What pressure gives BaAl2PbO6 (R32) the wanted mean nearest-neighbour distance

For BaAl2PbO6 (R32) I look for the pressure that brings the mean nearest-neighbour distance to 2.0339 Å, give or take 0.0020 Å, using PBE in VASP. The settings available to me are 0, 3, 6 and 12 GPa, and no others.

Starting point: 0 GPa, giving 2.0449 Å. Pressure usually brings the atoms closer together. With the current value too high, that points me to 6 GPa, and the run there gives 2.0221 Å. Taking the last two points as a straight line puts the target at roughly 2.9 GPa, so I go to 3 GPa, the nearest setting. It gives 2.0330 Å. The result matches the target of 2.0339 Å closely enough, so I end the search.